The question is at which biaxial strain in the plane normal to [111] the pressure of KCl (rock salt) reaches -0.27 GPa, within 0.02 GPa. I answered it with PBEsol calculations in the unnamed plane-wave code. The choice is limited to -2.5, -2.08, -1.67, -0.83, -0.42, +0.42, +0.83, +1.67, +2.08 and +2.5 %, so any answer has to be one of those.

At -1.67 % the result is 0.31 GPa. The value so far is too high. Since stretching a crystal lowers the pressure in it, the next setting to try is -0.83 %, and that gives 0.15 GPa.

Fitting a straight line to the last two runs suggests +1.38 %. The closest setting on offer is +1.67 %, and the result is -0.28 GPa. That meets the target within the tolerance, and the search ends here.